This section searches 8 crystals of space group P-6m2 for a volume per atom of 21.30 Å³ within 0.80 Å³. Each candidate is calculated in turn with optB88-vdW in CP2K.

For all candidates, the mean atomic mass is known in advance, as the following table shows.

```
candidate  mean atomic mass (u)
Ta2CN                      97.0
TaNbCN                     75.0
NbWMo2S8                   60.4
HfVN2                      64.4
TaReS4                     82.6
BP                         20.9
HgPbSe2                   141.4
InSe                       96.9
```

For crystals of space group P-6m2, earlier results link a higher mean atomic mass to a mostly larger volume per atom, and the search relies on this link.

Our first calculation, for HfVN2, gives a volume per atom of 10.19 Å³. The value falls short of the target, so we move to Ta2CN, whose mean atomic mass of 97.0 u is higher. It gives 11.19 Å³. Since the result is too low, the next candidate has a higher mean atomic mass. We choose HgPbSe2 (141.4 u) and obtain 35.39 Å³. After three runs, the search ends without a match. The results so far and the rule that guides the search place the wanted crystal at a mean atomic mass between 97.0 u and 141.4 u, yet none of the untried candidates falls in this range. The closest result is that of Ta2CN, at 11.19 Å³.